Cs4PF (Pmn2_1): biaxial strain in the (001) plane needed for a chosen mean nearest-neighbour distance

The question is at which biaxial strain in the (001) plane the mean nearest-neighbour distance of Cs4PF (Pmn2_1) comes to 3.074 Å, within 0.004 Å. It is settled by PBEsol calculations run in VASP. Calculations are available at 0, +1.5, +3 and +4.5 % and at no other settings.

The first run, at 0 %, gives 3.013 Å. Stretching a crystal usually moves its atoms apart. With the current value too low, that points to +3 %, which gives 3.072 Å. The search ends with this run, as the result lies within the tolerance.